We search 13 crystals of space group P3m1 for a crystal whose minimum direct gap is 1.77 eV to within 0.03 eV. Each candidate is calculated separately with LAK, using VASP 6.6.1. All calculations start from structures previously relaxed with r2SCAN+D3(BJ).

The mean atomic mass of each candidate is already known and is listed below.

| candidate | mean atomic mass (u) |
|---|---|
| Al4TeSeS2 | 47.33 |
| PtSnSe2S2 | 89.31 |
| ZrHfSnS6 | 64.53 |
| WMoSeS3 | 75.82 |
| Sn4SeS7 | 64.85 |
| Sn3Se4S2 | 81.79 |
| ZrHfSnSe6 | 95.81 |
| MoSnSeS3 | 64.97 |
| Hf4SeS7 | 84.78 |
| PtSeS | 102.04 |
| GeSeS | 61.22 |
| Ga3In5Se8 | 88.44 |
| In4Se3S | 91.03 |

We can use a trend from earlier results for crystals of space group P3m1: those with a higher mean atomic mass mostly show a smaller minimum direct gap.

Ga3In5Se8 is the first candidate. Its result is 1.23 eV. Because the last result is too low, the next choice is ZrHfSnS6, a crystal with a lower mean atomic mass (64.53 u). It gives 2.10 eV. A linear estimate from the last two results places the target near a mean atomic mass of 73.60 u. The nearest remaining candidate is WMoSeS3 (75.82 u), which yields 1.73 eV. Since the result is below the target, the next candidate should have a lower mean atomic mass. We choose MoSnSeS3 (64.97 u), which gives 1.24 eV. Contrary to the rule of thumb, MoSnSeS3 takes us away from the target. More than the mean atomic mass is at play, so the search continues. Because the last result is too low, the next choice is Sn4SeS7, a crystal with a lower mean atomic mass (64.85 u). It gives 1.78 eV. The result is within the tolerance, so this is the crystal we were looking for.